Finding the biaxial strain in the (0001) plane that gives Ga3InSe2S2 (P3m1) a target band gap

We search for the biaxial strain in the (0001) plane at which the band gap of Ga3InSe2S2 (P3m1) reaches 0.98 eV within 0.03 eV, computing each run with HSE06@PBE in GPAW 26.7.0. A relaxation with PBE+D3(BJ) precedes these calculations and fixes the structures. The setup permits runs at 0, +1, +2 and +3 %. No intermediate or further settings enter the calculation.

We begin with a run at 0 %. It gives 1.69 eV.

An extreme setting opens the search, and its result exceeds the target. The remaining candidates therefore all lie on one side. The protocol now runs +1 % and records 1.45 eV.

Drawing a straight line through the last two results, we expect the target at about +3.0 %. The run at +3 %, the nearest setting, yields 1.00 eV.

With this result inside the tolerance around the target of 0.98 eV, the search concludes after three runs.

Below we list the runs described so far, one row per run, in order of execution.

```
strain (%)  band gap (eV)
0                    1.69
1                    1.45
3                    1.00
```